The biaxial strain in the (001) plane is sought at which SrCaAsI (Pmm2) has a volume per atom of 44.76 Å³, within 0.01 Å³, using calculations with r2SCAN in VASP. Calculations are available only at -0.5, 0, +0.5 and +1 %.

The search starts at 0 %, which gives 44.67 Å³.

Since stretching a crystal usually gives it more volume and the present value is too low, +0.5 % is the natural next setting. It yields 44.76 Å³. This is close enough to the target, and two runs suffice.